## The volume per atom of Ti4CdP4S (I4/mmm) as a function of pressure

For Ti4CdP4S (I4/mmm), the volume per atom depends on the pressure. We look for the setting that gives 17.58 Å³, within 0.10 Å³, using PBEsol in GPAW 26.7.0. Runs can only be made at 0, 4, 8 and 16 GPa.

We start at 0 GPa. The result is 18.42 Å³. Here the result is too high. Since pressure lowers the volume per atom, we can tell where to look rather than guess. The next run uses 4 GPa, and it yields 17.62 Å³. This meets the target of 17.58 Å³ within the tolerance. The search took two runs.